## Dependence of the lattice parameter a of NaAgHgO2 (I4mm) on pressure

The pressure required for the lattice parameter a of NaAgHgO2 (I4mm) to reach 3.2662 Å, within a tolerance of 0.0060 Å, is located by a series of PBEsol runs in Quantum ESPRESSO 7.5. Runs could be performed at 0, 2.5, 5 and 7.5 GPa only.

The search is started at 0 GPa, where 3.3807 Å is obtained.

The value obtained so far was too high. Since pressure usually shortens the lattice parameters, the search was moved to 2.5 GPa, where 3.3366 Å was obtained.

A straight line through the last two runs reaches the target at about 6.5 GPa. The nearest available setting, 7.5 GPa, gives 3.2697 Å.

With this value, the target of 3.2662 Å is reached within the tolerance after three runs, and the search was stopped.